**Screening films that contain aluminium for a target minimum direct gap**

The search covers 10 films that contain aluminium and looks for a minimum direct gap of 3.750 eV, allowing 0.090 eV. Candidates are calculated singly with PBEsol, using Quantum ESPRESSO. Earlier calculations already provide the mean nearest-neighbour distance for every candidate, and these values are collected in the following table.

```
candidate        crystal structure                    film  mean nearest-neighbour distance (Å)
CaAlInO4(11-20)                R3m                   6.8 Å                               1.9618
AlN(10-10)                wurtzite                  16.2 Å                               1.8583
AlInO3(11-20)                  R3c                   7.7 Å                               1.9048
Al2BSbAs2(100)                Imm2                   3.9 Å                               2.1864
ScAlGaN3(010)                 Imm2                   6.5 Å                               2.0726
InAlN2(110)                 P4/mmm                   4.4 Å                               2.0649
AlGaInN3(001)                 P2_1                  14.7 Å                               1.9166
Al2O3(0001)                      –  9 Å, Al at the surface                               1.7981
AlGa2AsP2(010)                  Cm                   5.9 Å                               2.3570
AlIn2P3(010)                    Cc                  12.2 Å                               2.4097
```

Earlier results for films that contain aluminium indicate that a larger mean nearest-neighbour distance mostly goes with a smaller minimum direct gap, and the workflow uses this to choose among the candidates.

For InAlN2(110), the first crystal calculated, the minimum direct gap is 1.604 eV.

This is too low, so the next candidate should have a smaller mean nearest-neighbour distance. The choice is Al2O3(0001), whose mean nearest-neighbour distance is 1.7981 Å, and it gives 4.885 eV.

A linear estimate based on the last two results points to a mean nearest-neighbour distance of about 1.8904 Å, so AlInO3(11-20), whose mean nearest-neighbour distance of 1.9048 Å is nearest among those left, is calculated next. It gives 1.807 eV.

A straight line through the last two results puts the target at a mean nearest-neighbour distance of about 1.8374 Å. Of the remaining candidates, AlN(10-10) comes closest with 1.8583 Å, and it gives 2.887 eV.

After four runs, the workflow stops without a crystal that meets the target of 3.750 eV. The results and the search rule both point to a mean nearest-neighbour distance between 1.7981 Å and 1.8583 Å, but no candidate left untried lies there. Of the crystals computed, AlN(10-10) came nearest, with 2.887 eV.